Here we search 10 crystals that contain silicon for one whose minimum direct gap comes to 3.3 eV within 0.2 eV. Calculations with RPBE+D3 in VASP 6.6.1 are run for one candidate at a time. The structures themselves come from an earlier relaxation with PBEsol, not from the method used for the properties.

The mean atomic mass is already known for every candidate and is listed in the table below.

| candidate | mean atomic mass (u) |
|---|---|
| Si3N4 (P6_3/m) | 20.0 |
| Si3N4 (I-43d) | 20.0 |
| SiO2 (rutile) | 20.0 |
| In2SiGeO7 (Cm) | 40.2 |
| Si3As4 (P31c) | 54.8 |
| SiC (P6_3mc) | 20.0 |
| Si2N2O (Cmc2_1) | 20.0 |
| Si3N4 (P31c) | 20.0 |
| Si3Ge3N8 (C2) | 29.6 |
| Si3P4 (P31c) | 29.7 |

A useful guide here comes from earlier results for crystals that contain silicon. In these, a higher mean atomic mass is mostly found together with a smaller minimum direct gap, and we chose candidates accordingly. The first candidate is Si3N4 (I-43d), and its minimum direct gap comes out as 4.3 eV. We need to bring the value down, so the next crystal should have a higher mean atomic mass. We pick Si3P4 (29.7 u) and get 0.9 eV. This is too low, so we next take a crystal with a lower mean atomic mass: Si3Ge3N8, whose mean atomic mass is 29.6 u. It gives 3.1 eV. This is the crystal we were looking for, so the search ends here after three runs.